### Crystals of the Cu3Au type that contain platinum: a search on lattice parameter a

We look for a crystal among 9 crystals of the Cu3Au type that contain platinum with a lattice parameter a of 3.6845 Å. A deviation of up to 0.0050 Å is accepted. Each candidate is calculated separately with VASP at the r2SCAN level. The table below gives the known mean atomic mass of each candidate.

| candidate | mean atomic mass (u) |
|---|---|
| MnPt3 | 160 |
| Pt3Pb | 198 |
| Al3Pt | 69 |
| Cu3Pt | 96 |
| InPt3 | 175 |
| GaPt3 | 164 |
| CdPt3 | 174 |
| Pt3Ge | 164 |
| Pt3Sn | 176 |

In earlier results for crystals of the Cu3Au type that contain platinum, candidates whose mean atomic mass is higher mostly have a lattice parameter a that is larger. We rely on this when choosing. The first candidate is InPt3. Its lattice parameter a comes out as 4.0183 Å. The result is above the target. The next candidate should have a lower mean atomic mass. We take Cu3Pt, whose mean atomic mass is 96 u, and get 3.6879 Å. This crystal matches the target within the tolerance. The search is done.